We look for the uniaxial strain along z at which the pressure of Ag2O (Pn-3m) reaches −0.4 GPa within 0.1 GPa, and answer this with PBEsol calculations in the unnamed code. Calculations are possible at +0.6, +1.2, +1.8, +2.4 and +3 % and at no intermediate or further settings.

At +1.8 %, the first run yields −1.5 GPa. The value so far is too low. Since stretching a crystal lowers the pressure in it, the next run moves to +1.2 %, which gives −1.0 GPa. Drawing a straight line through the last two results, we expect the target at about +0.48 %. The nearest setting, +0.6 %, yields −0.5 GPa. The value falls within the tolerance, and the search concludes here.